Aim of this series: pick out, from 10 silver-doped crystals, a crystal with a substitution energy of 9.2 eV within 0.2 eV, calculating one candidate at a time with r2SCAN in the unnamed code.

Values of distance to the site's neighbours from earlier calculations, one per candidate:

```
candidate   crystal structure                                                               defect  mean distance to neighbours (Å)
CuInS2                  I-42d                                           Ag-doped, cell of 32 atoms                             2.50
ThAl2Au2               P4/nmm                                           Ag-doped, cell of 30 atoms                             2.58
Si2GeO6                    C2                                           Ag-doped, cell of 36 atoms                             1.99
In2Si2O7                 C2/m                                           Ag-doped, cell of 33 atoms                             2.20
Al4CuIr                  R-3m                                           Ag-doped, cell of 24 atoms                             2.64
GeTe                      R3m                                           Ag-doped, cell of 32 atoms                             3.07
NiB                      Cmcm                                           Ag-doped, cell of 24 atoms                             2.30
LaAu                     Cmcm  Ag-doped, −0.5% biaxial strain in the (001) plane, cell of 24 atoms                             3.19
ZnCdSi2As4                I-4                                           Ag-doped, cell of 40 atoms                             2.54
CoCuSi4                  R-3m                                           Ag-doped, cell of 24 atoms                             2.53
```

Guide for the choice: in earlier results for silver-doped crystals, those with a larger distance to the site's neighbours mostly had a lower substitution energy.

1. The search began with Ag-doped ZnCdSi2As4. Result: 1.3 eV.
2. Too low, so a crystal with a smaller distance to the site's neighbours was taken next: Ag-doped Si2GeO6 (distance to the site's neighbours 1.99 Å). It gave 9.1 eV.

The value fell within the tolerance, so the search ended with this crystal.